Using MACE-MPA-0 in MACE 0.3.16, the volume per atom of Mn2GaPt (Pmmm) is calculated at several values of the strain along [010] under uniaxial stress until it comes to 14.255 Å³, within 0.006 Å³. The available settings are -2, -1, 0, +1 and +2 %. Runs at other values are not possible.

We start at 0 % and obtain 14.307 Å³.

So far the result is too high. From physics we know that stretching a crystal usually gives it more volume. Following that, the next run is at -1 %, which gives 14.280 Å³.

From the last two results, a straight line meets the target at roughly -1.9 %. The run at -2 %, the closest available, gives 14.257 Å³.

With this, the target 14.255 Å³ is met within the tolerance. The search is complete.